**The share of Sn replaced by Si that gives Ge11Sn5 (Pm) a chosen lattice parameter a**

The task is to find a share of Sn replaced by Si for Ge11Sn5 (Pm). At that share of Sn replaced by Si, the lattice parameter a should be 7.016 Å, within 0.020 Å. Calculations with r2SCAN+rVV10 in VASP answer this. The settings at which a calculation may be performed are restricted to 0, 40, 60, 80 and 100 %.

The first run is at 40 %. It gives 7.102 Å. The value is too high. With one run, the direction is open. A second run at 60 % yields 7.019 Å. The target is 7.016 Å, and this is within the tolerance. We stop here.